Among 9 crystals that contain aluminium, one with a longitudinal speed of sound of 7.115 km/s, within 0.100 km/s, is sought. The longitudinal speed of sound is calculated for one candidate after another with SevenNet-l3i5 in SevenNet 0.13.0. For each candidate, the mean nearest-neighbour distance from earlier calculations is shown in the table.

<table>
<tr><th>candidate</th><th>structure</th><th>mean nearest-neighbour distance (Å)</th></tr>
<tr><td>AlMo3</td><td>Fm-3m</td><td>2.7208</td></tr>
<tr><td>Al2GaBAs4</td><td>Cm</td><td>2.2930</td></tr>
<tr><td>SrHfAl2O6</td><td>P4/mmm</td><td>1.9884</td></tr>
<tr><td>YAlO3</td><td>R32</td><td>2.0257</td></tr>
<tr><td>BaAl2</td><td>cubic Laves</td><td>3.2029</td></tr>
<tr><td>Hf3Nb3Al2C4</td><td>P3m1</td><td>2.3417</td></tr>
<tr><td>AlBAs2</td><td>R3m</td><td>2.2229</td></tr>
<tr><td>AlBN2</td><td>R3m</td><td>1.6594</td></tr>
<tr><td>Sc2AlInN4</td><td>Cmmm</td><td>2.1766</td></tr>
</table>

It is known from earlier results for crystals that contain aluminium that the longitudinal speed of sound is mostly lower when the mean nearest-neighbour distance is larger. The search is directed accordingly. The search starts with AlBAs2, giving 5.324 km/s. The value lies below the target. The next candidate, SrHfAl2O6, has a smaller mean nearest-neighbour distance (1.9884 Å) and yields 7.102 km/s. This crystal is therefore the one sought, and the search is ended.